Among 13 crystals that contain gallium, the workflow seeks one with a minimum direct gap within 0.200 eV of 1.457 eV, calculating the minimum direct gap with GLLB-SC in GPAW 26.7.0 for one candidate at a time. Before these calculations, each structure was relaxed with LDA. Known mean atomic mass for all candidates:

```
candidate          mean atomic mass (u)
Ga2AsP (Pm)                          61
GaAs (wurtzite)                      72
Ga3AlN4 (P3m1)                       37
GaAlP2 (P3m1)                        40
GaBSbP (P3m1)                        58
AlGa6InAs6P2 (Cm)                    67
GaAlN2 (Pmc2_1)                      31
Ga3InO6 (R3)                         42
GaInO3 (P6_3/mmc)                    47
Ga2InAs3 (Imm2)                      80
GaAlAs2 (Cm)                         62
Al2GaP3 (P3m1)                       36
Al2GaInO6 (Cm)                       33
```

Earlier results for crystals that contain gallium indicate that those with a higher mean atomic mass mostly have a smaller minimum direct gap, and the search uses this. Starting with Al2GaP3, the result is 3.357 eV. To lower the result, GaBSbP is tried, with a higher mean atomic mass of 58 u. It gives 1.331 eV. The crystal therefore meets the target 1.457 eV, which completes the search.